### Target minimum direct gap: a search through crystals that contain silver

Goal: among 10 crystals that contain silver, a crystal with a minimum direct gap of 2.349 eV (within 0.100 eV). Each candidate was run singly with r2SCAN0 in VASP. Structures used here came from an earlier relaxation with PBEsol.

Known beforehand, the mean atomic mass of each candidate is listed below.

| candidate | structure | mean atomic mass (u) |
|---|---|---|
| AgAsO3 | R3m | 46.16 |
| Al2AgAuS4 | P222_1 | 60.88 |
| Ga2AgAuS4 | P222_1 | 71.57 |
| AlAgO2 | P6_3/mmc | 41.71 |
| AgPO3 | R3m | 37.37 |
| Rb2Ti2Ag2PN3 | Fmm2 | 55.54 |
| GaAgO2 | P6_3/mmc | 52.40 |
| ScAgO2 | I4_1/amd | 46.21 |
| LiTa2AgO6 | R3 | 57.27 |
| AgNO3 | R3m | 33.97 |

Guide for the choice: in earlier results for crystals that contain silver, those with a higher mean atomic mass mostly had a smaller minimum direct gap.

Started with LiTa2AgO6, which gave 4.657 eV. Since the value was too high, the next candidate needed a higher mean atomic mass. Ga2AgAuS4, at 71.57 u, was run and gave 2.387 eV. Its result lay within the tolerance, so this was the crystal looked for. The search ended after two runs.